Calculations at the PBEsol level in VASP 6.6.1 were used to locate the biaxial strain in the (001) plane at which Mg4VN4 (P-43m) attains a density of 3.01 g/cm³, to within 0.01 g/cm³. Runs can be carried out only at -2.4, -1.2, 0, +1.2 and +2.4 %, with no intermediate settings.

At -2.4 %, the initial run returns 3.22 g/cm³. It is known that stretching a crystal usually lowers its density. As the value reached so far is too high, the search moves to the side this points to, where 0 % gives 3.11 g/cm³. From a straight line through the last two points, the target should lie at roughly +2.2 %. The run at +2.4 %, the nearest setting available, yields 3.01 g/cm³. Since this is within the tolerance, the search is complete after three runs.